Finding a crystal with the wanted mean nearest-neighbour distance among crystals that contain selenium

We look for a crystal with a mean nearest-neighbour distance of 3.08 Å, give or take 0.02 Å, among 13 crystals that contain selenium. The mean nearest-neighbour distance is computed for one candidate after another, with PET-OMat-S in UPET. We already have the mean atomic mass for all candidates, as listed below.

| candidate | structure | mean atomic mass (u) |
|---|---|---|
| Zr4SeS7 | R3m | 55.7 |
| Pb5TeSe2S2 | R-3m | 138.6 |
| PdPt3Se8 | R-3 | 110.3 |
| MgAl2Se2S2 | C2 | 42.9 |
| CuAgHgSnSe4 | I-4 | 100.8 |
| MgBe3Se2S2 | R3m | 34.2 |
| Cd3PtTeSe3 | P4/mmm | 112.1 |
| Pd3Pt5Se8 | P1 | 120.4 |
| Mg2SeS | P-4m2 | 39.9 |
| Ba2CuSe3 | P-6 | 95.9 |
| Mn2TeSe | P3m1 | 79.1 |
| ScInSeS2 | P2/m | 60.6 |
| Ge4Te2SeS | Pmm2 | 82.1 |

Among crystals that contain selenium, a higher mean atomic mass has mostly gone with a larger mean nearest-neighbour distance in earlier results. We use that to guide the choice.

To start, we calculate Mn2TeSe and get 2.61 Å.

That is too low, so a crystal with a higher mean atomic mass is next: Pb5TeSe2S2, whose mean atomic mass is 138.6 u. It gives 3.08 Å.

So this is the one, and no further candidates need checking.